Here the search runs over 10 crystals of space group P-3m1. The aim is an effective electron mass of 0.37 mₑ, within 0.02 mₑ, and each candidate is calculated separately with PBEsol in Quantum ESPRESSO 7.5.

Previous calculations provide the minimum direct gap for all candidates. They are shown in the table that follows.

| candidate | minimum direct gap (eV) |
|---|---|
| Mg3P2 | 1.761 |
| Cs2PtF6 | 2.651 |
| ScAlCu2O4 | 2.149 |
| Sr2CaSe3 | 2.670 |
| Pb2SeS | 1.102 |
| BaMg2Bi2 | 0.513 |
| MgZn2P2 | 1.266 |
| Mg2ZnO3 | 3.172 |
| Rb2PdC2 | 1.516 |
| Rb2BaMgP2O8 | 5.446 |

Within crystals of space group P-3m1, earlier results show a larger minimum direct gap mostly paired with a larger effective electron mass, and this is what guides the choice here. We begin with Rb2BaMgP2O8 and obtain 0.42 mₑ. Too high. Following the rule of thumb, we choose Sr2CaSe3, whose minimum direct gap of 2.670 eV is smaller, and find 0.37 mₑ. This crystal is therefore the one we were looking for.